Screening films with (11-20) faces that contain tin by surface energy

Here we go through 13 films with (11-20) faces that contain tin, calculating the surface energy of one at a time with PET-MAD-S 1.6 in UPET 0.3.1, until one reaches 0.73 J/m² within 0.07 J/m². Earlier calculations give the mean nearest-neighbour distance for every candidate, as listed here.

\begin{tabular}{lrrr}
\hline
candidate & crystal structure & film & mean nearest-neighbour distance (Å) \\
\hline
GeSnTeSe(11-20) & R3m & 8.5 Å & 2.71 \\
ZnSnAs2(11-20) & P3m1 & 4.2 Å & 2.46 \\
CdSnTeSe(11-20) & R3m & 8.7 Å & 2.72 \\
Si3SnC4(11-20) & P3m1 & 8.0 Å & 1.87 \\
GeSn2Te2Se(11-20) & P3m1 & 6.4 Å & 2.73 \\
ZnSnO3(11-20) & R3c & 8.0 Å & 1.97 \\
SnPb2Se3(11-20) & P-3m1 & 10.7 Å & 2.91 \\
Zr2SnC(11-20) & P6\_3/mmc & 5.1 Å & 2.40 \\
GeSn2C(11-20) & R3m & 7.7 Å & 2.28 \\
CuAuSn2(11-20) & P-3m1 & 8.6 Å & 2.65 \\
AuPdSn2(11-20) & P-3m1 & 4.2 Å & 2.68 \\
HgSnPN(11-20) & P3m1 & 3.9 Å & 2.10 \\
CdSnBiP(11-20) & R3m & 6.7 Å & 2.60 \\
\hline
\end{tabular}

For films with (11-20) faces that contain tin, earlier results suggest that as the mean nearest-neighbour distance rises, the surface energy tends to fall. That helps in choosing which candidate to try.

The first candidate is Zr2SnC(11-20), and its surface energy comes out as 2.04 J/m². Too high, so we pick a larger mean nearest-neighbour distance. For GeSn2Te2Se(11-20), with 2.73 Å, we get 0.40 J/m². A linear estimate from the last two results places the target near a mean nearest-neighbour distance of 2.66 Å. The closest remaining candidate is CuAuSn2(11-20), with 2.65 Å. It gives 0.85 J/m². Linear estimation from the last two results points to a mean nearest-neighbour distance of about 2.67 Å. Next is AuPdSn2(11-20), closest at 2.68 Å, giving 0.70 J/m². So this is the crystal that matches the target of 0.73 J/m², and the search ends.